## Search of crystals that contain germanium for a set value of formation energy

The aim is to find which of 12 crystals that contain germanium has a formation energy of −2.1922 eV/atom, to within 0.1000 eV/atom. The formation energy is calculated with PBE in the unnamed plane-wave code, one candidate at a time. The table below gives the volume per atom of each candidate, taken from earlier calculations.

```
candidate	structure	volume per atom (Å³)
SiGeSn2O8	P2/m	10.67
GePb3C2	I-4m2	23.74
Cr2MoGe6	C222	14.54
SrCaGe2O6	P4/mmm	11.13
Zr2SiGeO8	I-4	10.42
Ge2Pb2C	Cm	24.01
GeSn3F8	C2	19.66
Ti2SiGe	Pmmm	15.45
GeSnN2	R-3m	13.27
ZrTiGe	Cmcm	18.52
Hf3Ge2	P6_3/mmc	22.62
Ge2BiSbTe5	Cm	33.05
```

Earlier results for crystals that contain germanium show that those with a larger volume per atom mostly have a higher formation energy. This trend, which holds for crystals that contain germanium, guides the choice of candidates.

The first candidate is GePb3C2, with a formation energy of 1.1438 eV/atom. The value is too high. A crystal with a smaller volume per atom is taken next, Zr2SiGeO8 (10.42 Å³), and gives −2.7697 eV/atom. Joining the last two results by a straight line gives a volume per atom of about 12.39 Å³ for the target. GeSnN2, with 13.27 Å³, is the closest of those remaining and gives 0.6153 eV/atom. On a straight line through the two latest results, the target corresponds to a volume per atom of about 10.91 Å³. Among the remaining candidates SrCaGe2O6 is nearest, with 11.13 Å³. Its value is −2.1490 eV/atom. This crystal matches the target within the tolerance and is the one sought.